This record follows a search through 12 films that contain potassium for an ionisation energy of 5.5 eV, within 0.2 eV. Each candidate is calculated in turn with PBEsol, using the unnamed plane-wave code. Earlier calculations provide the band gap for all candidates. They are collected here.

| candidate | crystal structure | film | band gap (eV) |
|---|---|---|---|
| K2SiF6(110) | Fm-3m | 5.7 Å | 6.92 |
| K2Ge2Pb2O7(10-10) | P-3 | 10.0 Å | 2.48 |
| KSbO3(10-11) | R-3 | 13.6 Å | 2.54 |
| K2O(110) | antifluorite | 9.0 Å | 1.17 |
| KClO3(11-20) | R3m | 17.1 Å | 5.11 |
| K4IrO4(100) | I4/m | 7.8 Å | 0.23 |
| K4ZnP2(11-20) | R-3m | 11.2 Å | 0.64 |
| KLaHf2O6(100) | I-42m | 11.4 Å | 3.79 |
| KNaSe(110) | half-Heusler | 12.9 Å | 1.82 |
| KNa2Cl3(010) | Immm | 11.8 Å | 4.94 |
| KSrCO3F(11-20) | P-6m2 | 13.1 Å | 3.74 |
| K4HfCS6(010) | Imm2 | 5.7 Å | 1.91 |

In earlier results for films that contain potassium, the ionisation energy was mostly higher when the band gap was larger. The next candidate is chosen with this in mind.

For the first candidate, K4IrO4(100), the ionisation energy comes out as 1.7 eV. Since the value falls short of the target, KLaHf2O6(100) was taken next because of its larger band gap of 3.79 eV. The result is 6.0 eV. A linear estimate from the last two results points to a band gap of about 3.38 eV. The closest candidate left is KSrCO3F(11-20), at 3.74 eV. It gives 5.5 eV. That matches the target of 5.5 eV, so this crystal is the one sought.